Tuning the volume per atom of BaSrTi2O6 (P4/mmm) by biaxial strain in the (100) plane

At which biaxial strain in the (100) plane does the volume per atom of BaSrTi2O6 (P4/mmm) reach 12.623 Å³, within 0.010 Å³? Rigid-ion Morse calculations in LAMMPS 22 Jul 2025 answer this. Runs can be done only at -0.75, 0, +0.75 and +1.5 %.

Starting point: 0 %, giving 12.449 Å³. The current result is too low. Because stretching a crystal usually gives it more volume, the step goes to +1.5 %. It gives 12.627 Å³.

That meets the target 12.623 Å³ within the tolerance. Search complete after two runs. For exactly 12.623 Å³, interpolation between the runs suggests about +1.466 %.